Among 10 crystals that contain titanium, which one has a maximum zone-centre phonon frequency without LO shift of 543.57 cm⁻¹, to within 20.00 cm⁻¹? Each candidate is calculated in turn with r2SCAN+D3(BJ), using the unnamed code.

We already know the mean atomic mass of all the candidates. The values are listed below.

```
candidate         structure  mean atomic mass (u)
Ti3SeS5                  R3                 42.54
Ti3Te5Se                 R3                 95.62
TiO2                 P6_222                 26.62
CaTiO3                  R3c                 27.19
CdTiO3                  R3c                 41.65
TiO2               P4_2/mnm                 26.62
ZrTiS6                   Pm                 41.43
TiZnF6                  R-3                 28.40
TiO2                 rutile                 26.62
SrTiO3     cubic perovskite                 36.70
```

Previous work on crystals that contain titanium shows that a higher mean atomic mass mostly comes with a lower maximum zone-centre phonon frequency without LO shift, which gives us a sensible order in which to try the candidates. For TiO2 (P4_2/mnm), the first candidate, the calculated maximum zone-centre phonon frequency without LO shift is 820.98 cm⁻¹. The value lies above the target, and the next choice is therefore Ti3SeS5, with a higher mean atomic mass of 42.54 u. Its result is 373.23 cm⁻¹. A linear estimate from the last two results suggests a mean atomic mass of about 36.48 u. Among those left, SrTiO3 is nearest, with 36.70 u. Its result is 543.01 cm⁻¹. The target of 543.57 cm⁻¹ is met within the tolerance, so this is the crystal we wanted.